# Selection of a crystal with a specified volume per atom from crystals that contain platinum

The question addressed was which of 15 crystals that contain platinum attains a volume per atom of 13.299 Å³, within 0.400 Å³. The volume per atom was calculated successively for single candidates, using SevenNet-0 with SevenNet.

The mean atomic mass was available for every candidate in advance and is tabulated below.

```
candidate,mean atomic mass (u)
Al2CoPt (Heusler),77.0
YbPdPt4 (Cmmm),176.6
Cr2PtW (Ama2),120.7
MnFe2Pd5Pt2 (P4mm),108.9
Ni2Pt4IrRuSi8 (Cm),88.5
MnNi5CuPt (Pmmm),75.9
PtGe (zinc blende),133.9
Cu5Pt (C2/m),85.5
CaPt3PbO8 (R3m),73.9
AuPt3 (Cu3Au type),195.6
YPt3 (Cu3Au type),168.5
LuPtBi (P4_2/mmc),193.0
Mn3Ni2Pt3 (P4mm),108.4
PdPtAsI (P3m1),125.8
CoNiPt (P3m1),104.2
```

The selection is guided by earlier results for crystals that contain platinum, in which a higher mean atomic mass mostly went with a larger volume per atom.

The first candidate was CoNiPt, for which a volume per atom of 12.721 Å³ was obtained.

The value falls short of the target. Accordingly, MnFe2Pd5Pt2, whose mean atomic mass is higher at 108.9 u, was calculated next and yielded 14.097 Å³.

The value exceeds the target. Accordingly, Mn3Ni2Pt3, whose mean atomic mass is lower at 108.4 u, was calculated next and yielded 13.517 Å³.

The target of 13.299 Å³ is thus met within the tolerance, and the search is concluded after three runs.